Searching crystals that contain palladium for a target density

Among 10 crystals that contain palladium, which reaches a density of 14.28 g/cm³ to within 0.20 g/cm³? Calculations with VASP at the RPBE level, one crystal at a time, decide it.

Known values of the mean atomic mass for the candidates:

| candidate | structure | mean atomic mass (u) |
|---|---|---|
| PdTe2 | CdI2 type | 120.5 |
| PdTe | NiAs type | 117.0 |
| InPd | CsCl type | 110.6 |
| CaPd2Ge2 | I4/mmm | 79.6 |
| Al3Pd | Cu3Au type | 46.8 |
| CuPd | CsCl type | 85.0 |
| TiPd | P4/mmm | 77.1 |
| InPd | rock salt | 110.6 |
| Pd3PbC | Pm-3m | 107.7 |
| NiPdIrWMo | Cm | 127.4 |

The choice is guided by earlier results for crystals that contain palladium: where the mean atomic mass is higher, the density is mostly higher.

We start with Pd3PbC, which gives 11.05 g/cm³. Below the target, hence NiPdIrWMo next, whose mean atomic mass of 127.4 u is higher. Result: 14.17 g/cm³. That is within tolerance. This crystal is the one looked for, and the search ends.